The target is an in-plane stress of 6.9 GPa for W2Mo3N5 (P-6m2), with a tolerance of 0.9 GPa. The biaxial strain in the (0001) plane is varied between runs, each calculated with PET-MAD-S 1.6 in UPET. At settings other than -1.6, -0.8, +0.8 and +1.6 %, no runs could be done.

A first run is made at +0.8 %. It gives 3.8 GPa.

It is known that more stretching needs more tensile stress. With the current value too low, the search therefore moves to +1.6 %, where the result is 7.5 GPa.

Since this value satisfies the tolerance, the search terminates after two runs.

Interpolation between the runs places a value of exactly 6.9 GPa at about +1.470 %.